Here we search for the thickness of a film with (110) faces that brings the minimum direct gap of AlP (zinc blende) to 2.813 eV within 0.040 eV, using r2SCAN+D3(BJ) in GPAW 26.7.0. Keep in mind that the structures were not relaxed with the same method: the relaxation was done with PBEsol. Keep in mind that runs are possible only at 3.9, 7.7, 11.6 and 15.5 Å.

We begin with 15.5 Å, which gives 1.950 eV. The first run used a setting at one end of the range, and its value came out too low. That leaves only settings on one side, so the next run uses 11.6 Å, which gives 1.962 eV. That step helped but did not reach the target, so we continue to 3.9 Å and get 2.819 eV. This matches the target of 2.813 eV within the tolerance, so the search stops after three runs.